### Screening crystals that contain indium by minimum direct gap

Task: pick out, from 11 crystals that contain indium, one with a minimum direct gap of 2.35 eV (within 0.10 eV). The minimum direct gap comes from r2SCAN runs in VASP, one crystal per run. Before these calculations, each crystal structure had been relaxed with PBE.

The mean atomic mass is already known for every candidate. It is listed below.

| candidate | mean atomic mass (u) |
|---|---|
| Ga5InAs5P (Cm) | 72.42 |
| Ga2InN3 (P3m1) | 49.38 |
| Al3InO6 (R-3) | 29.18 |
| Sc2GaInO6 (R3) | 37.04 |
| Al4InAs2P3 (Cm) | 46.55 |
| InAgS2 (I-42d) | 71.70 |
| InAuO3 (C2/c) | 71.96 |
| AlIn3P4 (R3m) | 61.92 |
| ScInO3 (R-3c) | 41.55 |
| InN (rock salt) | 64.41 |
| Ga3In4BN8 (Pm) | 49.46 |

Earlier results for crystals that contain indium show a pattern. Those with a higher mean atomic mass mostly have a smaller minimum direct gap. This guides our choice.

We begin with Al3InO6. It gives 4.35 eV. Too high. The next candidate should have a higher mean atomic mass. We take Ga3In4BN8 (49.46 u), which gives 0.66 eV. Drawing a straight line through the last two results suggests a mean atomic mass of about 40.17 u. Next is ScInO3, which comes nearest with 41.55 u. It returns 2.41 eV. So this crystal is the one sought. We stop here.